Problem: find the biaxial strain in the (001) plane for which the volume per atom of WSiC2 (Cm) equals 11.63 Å³ within a tolerance of 0.02 Å³. Calculations use r2SCAN in VASP. Consider only -2.4, -1.6, -0.8 and 0 %, since runs at any other setting are not possible here.

We begin at −1.6 % and obtain 11.36 Å³.

The value so far is too low. Since stretching a crystal usually gives it more volume, the next setting is 0 %. It gives 11.62 Å³. The result is within the tolerance of the target value, so no further run is needed. The search took two runs.